Among 8 crystals that contain indium, we look for one with an effective hole mass of 0.403 mₑ, within 0.040 mₑ. We calculate candidates one by one with AM05 in VASP. Before these calculations, we relax the crystal structures with PBE. From earlier calculations, each candidate has the following band gap:

| candidate | structure | band gap (eV) |
|---|---|---|
| ScInN2 | R-3m | 1.79 |
| Al2Ga2InAs5 | Cm | 0.53 |
| Li2GaInO4 | P-6m2 | 2.09 |
| Y3ScAl6In2N12 | P31m | 1.83 |
| YScInN3 | I4mm | 0.61 |
| AlIn5P6 | Cm | 0.82 |
| AlIn4P5 | Imm2 | 0.86 |
| Y3In2N5 | R-3m | 1.42 |

For crystals that contain indium, earlier results link a larger band gap to a larger effective hole mass in most cases. We let this steer the search. We begin the search with AlIn5P6 and obtain 0.157 mₑ. We need a higher value, so we choose AlIn4P5, with a larger band gap of 0.86 eV. Its result is 0.171 mₑ. That is too low, so we turn to a crystal with a larger band gap: ScInN2, with 1.79 eV. It gives 0.410 mₑ. The result lies within the tolerance of the target, which makes this the crystal we seek.